At which pressure does the volume per atom of KI (rock salt) reach 33.11 Å³, within 0.60 Å³? r2SCAN calculations in GPAW answer this. Calculations are available only at the following settings: 0, 2, 4, 6 and 8 GPa.

The first run, at 0 GPa, gives 44.23 Å³. Because pressure lowers the volume per atom and the value so far is too high, 4 GPa is the setting to try next. It gives 36.42 Å³. A straight line through the last two runs reaches the target at about 5.7 GPa. The nearest available setting, 6 GPa, gives 34.36 Å³. A linear estimate from the last two runs points to about 7.2 GPa. The closest setting available is 8 GPa, which gives 32.77 Å³. This meets the target of 33.11 Å³: 8 GPa gives 32.77 Å³, after four runs.